Finding a crystal with a chosen band gap among crystals of space group P3m1 that contain nitrogen

In this example we had 14 crystals of space group P3m1 that contain nitrogen and wanted to find one with a band gap of 1.06 eV, within 0.10 eV. We calculated the band gap with rSCAN in VASP 6.6.1, one candidate at a time. We began by looking up the mean nearest-neighbour distance of each candidate, which earlier calculations had already provided. These values are collected here.

| candidate | mean nearest-neighbour distance (Å) |
|---|---|
| CrW7N8 | 2.133 |
| GaAlN2 | 1.903 |
| ZnSiN2 | 1.774 |
| NbRuCN | 2.094 |
| AlBN2 | 1.639 |
| ScAlN2 | 1.936 |
| NbCr2MoN4 | 2.083 |
| InAlN2 | 1.948 |
| ScAl2InN4 | 1.944 |
| Y3Al2BN6 | 1.915 |
| Ta2Nb3VN6 | 2.193 |
| ScIn2N3 | 2.130 |
| ZnSnN2 | 2.041 |
| HgSiPN | 1.984 |

We used a trend seen in earlier results for crystals of space group P3m1 that contain nitrogen: those with a larger mean nearest-neighbour distance mostly had a smaller band gap. This guided which candidate we picked. As the first candidate we took GaAlN2. The result was 3.42 eV. Since the value was too high, the next candidate needed a larger mean nearest-neighbour distance. We took ScIn2N3 (2.130 Å), which gave 1.03 eV. This was the crystal we had been looking for, so the search stopped here.